**Search among crystals that contain gallium for a prescribed bulk modulus**

Among 11 crystals that contain gallium, one with a bulk modulus of 106.73 GPa, within 5.00 GPa, is sought. The bulk modulus is calculated for one candidate at a time at the MACE-MPA-0 level with MACE. Earlier calculations provide the formation energy of every candidate, and these values are collected below.

```
candidate	structure	formation energy (eV/atom)
AlGaInN3	P3m1	-0.563
YGa2N3	P-3m1	-0.489
GaIn2Sb3	Imm2	-0.131
Al3Ga4InSb8	P1	-0.160
TiGa	P4/mmm	-0.482
ScGaO3	R32	-2.794
ScAlGaIn3N6	Cm	-0.544
GaInAg2O4	P-6m2	-1.240
Al2Ga3InSb4As2	Cm	-0.207
Al7GaNi4	R3m	-0.442
Ga4InSb2As3	Cm	-0.236
```

In previous results for crystals that contain gallium, the formation energy and the bulk modulus tend to move in opposite directions, so a higher formation energy is taken to indicate a lower bulk modulus when candidates are selected.

AlGaInN3 is calculated first and gives 155.86 GPa. A higher formation energy is sought next because the value is too high, and GaIn2Sb3, with a formation energy of -0.131 eV/atom, gives 43.72 GPa. Taking a straight line through the preceding two results, a formation energy near -0.374 eV/atom is predicted. Among the remaining crystals, Al7GaNi4 (-0.442 eV/atom) is nearest and yields 106.22 GPa. With this value, the target of 106.73 GPa is reached, and this crystal was taken as the answer after three runs.